Out of 13 crystals that contain indium, we want the one with a band gap of 1.0 eV, give or take 0.1 eV. Each candidate gets its own LDA run in CP2K. We didn't relax the structures in this step. They'd been relaxed with PBE before. Here's the mean atomic mass of each candidate. That part is known already.

```
candidate            mean atomic mass (u)
ScInO3 (C2/m)                          42
Al3In4BN8 (Cm)                         41
Al5Ga2InN8 (P-42m)                     31
Sc4InN5 (C2/m)                         36
Al2GaIn2As5 (R3m)                      73
InSb (zinc blende)                    118
Al4GaIn2P7 (Imm2)                      45
Al2In3Sb3As2 (Imm2)                    91
Al5In4Ni6 (R3)                         63
Sc2AlInN4 (P2/m)                       36
Sc3InN4 (C2/c)                         38
ScInCdO4 (R3m)                         48
In2Ni3Cu3 (R-3m)                       75
```

Earlier results for crystals that contain indium show a pattern. Those with a higher mean atomic mass mostly have a smaller band gap. We use that to pick the next candidate.

1. Start with ScInO3. It comes out at 2.7 eV.
2. That's above the target. We go for a higher mean atomic mass: Al2In3Sb3As2, with 91 u. Result: 0.0 eV.
3. Draw a straight line through the last two results. Target at a mean atomic mass of about 73 u. So we take Al2GaIn2As5, whose mean atomic mass is 73 u. That gives 0.0 eV.
4. Below target. Next is Al4GaIn2P7, whose mean atomic mass is lower, at 45 u. We get 1.3 eV.
5. From the last two points, a straight line gives a mean atomic mass of roughly 51 u. ScInCdO4 is closest among the rest, at 48 u. We get 1.1 eV.

That is close enough to 1.0 eV. We are done after five runs.